Searching barium-doped crystals for a given change in volume per atom

Target: a change in volume per atom of 3.859 %, within 0.200 %. Candidates: 11 barium-doped crystals. Each is calculated in turn with MACE-MPA-0, using MACE 0.3.16. Each candidate's distance to the site's neighbours, as found in earlier calculations, is given in the table.

| candidate | crystal structure | defect | mean distance to neighbours (Å) |
|---|---|---|---|
| Sr3CaSe4 | Pm-3m | Ba-doped, cell of 32 atoms | 3.201 |
| YScInN3 | Imm2 | Ba-doped, cell of 30 atoms | 2.610 |
| KZnP | P6_3/mmc | Ba-doped, −1% biaxial strain in the (0001) plane, cell of 24 atoms | 3.473 |
| LaNbO4 | I4_1/a | Ba-doped, cell of 24 atoms | 2.710 |
| Y3ScO6 | R3 | Ba-doped, cell of 30 atoms | 2.705 |
| SrCu2O2 | I4_1/amd | Ba-doped, cell of 30 atoms | 2.807 |
| PbF2 | fluorite | Ba-doped, cell of 24 atoms | 2.681 |
| LaNdH6 | R-3m | Ba-doped, cell of 32 atoms | 2.557 |
| KPd2O3 | R-3m | Ba-doped, cell of 48 atoms | 2.718 |
| SrAg2Ge2 | I4/mmm | Ba-doped, cell of 25 atoms | 3.517 |
| KLiTe | P4/nmm | Ba-doped, cell of 24 atoms | 3.544 |

Earlier results for barium-doped crystals show that those with a larger distance to the site's neighbours mostly have a smaller change in volume per atom. This guides the choice.

The search starts with Ba-doped Sr3CaSe4, which gives 1.384 %.

The result is below the target. A smaller distance to the site's neighbours is needed, so Ba-doped YScInN3 (2.610 Å) comes next and gives 3.988 %.

This matches the target of 3.859 %, so this crystal is the one sought. The search ends after two runs.